**Adjusting the shear strain between [010] and [001] to set the mean nearest-neighbour distance of W2GeSn3 (Cm)**

The question was at which shear strain between [010] and [001] the mean nearest-neighbour distance of W2GeSn3 (Cm) would reach 2.7314 Å, within 0.0030 Å. Calculations with r2SCAN in VASP 6.6.1 were used to answer it. Calculations could be performed at 0, +2.25, +4.5 and +6.75 %, and at these settings alone.

The search began at 0 %, where the value came out at 2.7876 Å. The first run used the extreme setting at one end of the available range, and its value was already too high. Only settings on one side of it could therefore bring the value down, and the next run used +4.5 %, which gave 2.7514 Å.

A linear estimate from the last two runs placed the target near +7.0 %. The run was made at the nearest available setting, +6.75 %, and gave 2.7308 Å. This result met the target of 2.7314 Å within the tolerance, which ended the search after three runs.